The goal is a shear modulus of 52.21 GPa, within 2.00 GPa. We test 10 crystals of space group Cm one by one, using SevenNet-0+D3(BJ) in SevenNet. Earlier calculations provide the following values of mean nearest-neighbour distance.

| candidate | mean nearest-neighbour distance (Å) |
|---|---|
| Sc2SiGeO7 | 1.757 |
| Sc2Sb2Te3Se3 | 2.776 |
| Ga4GeSb2Te | 2.557 |
| HfTi2VO8 | 1.882 |
| Sc2TiSiO7 | 1.783 |
| La2SiGeO7 | 1.818 |
| AlGaS3 | 2.295 |
| Al2GaB3N6 | 1.661 |
| Y2SiGeO7 | 1.790 |
| Bi2TeSe2 | 2.937 |

Earlier results for crystals of space group Cm show that a larger mean nearest-neighbour distance mostly goes with a lower shear modulus. This guides the choice. The first candidate is HfTi2VO8. Its shear modulus comes out at 45.85 GPa. Since this is too low, a crystal with a smaller mean nearest-neighbour distance is taken next: Sc2TiSiO7, with a mean nearest-neighbour distance of 1.783 Å, which gives 53.54 GPa. This crystal matches the target of 52.21 GPa. No further candidates are needed.